### V2C (CdI2 type): reaching a set minimum optical phonon frequency by adjusting biaxial strain in the (0001) plane

The aim of this search is the biaxial strain in the (0001) plane that brings the minimum optical phonon frequency of V2C (CdI2 type) to 208.50 cm⁻¹ within 0.70 cm⁻¹. All runs use r2SCAN in the unnamed code. My runs are restricted to 0, +0.75, +1.5 and +2.25 %.

At 0 % I get 217.09 cm⁻¹. Since the first value, taken at one end of the available settings, was too high, the remaining candidates all lie on a single side. Next comes +0.75 %, and it gives 213.03 cm⁻¹. The linear estimate from the last two runs is about +1.59 %. At +1.5 %, the nearest setting I can use, the result is 208.23 cm⁻¹. This is within the tolerance, so I stopped the search after three runs.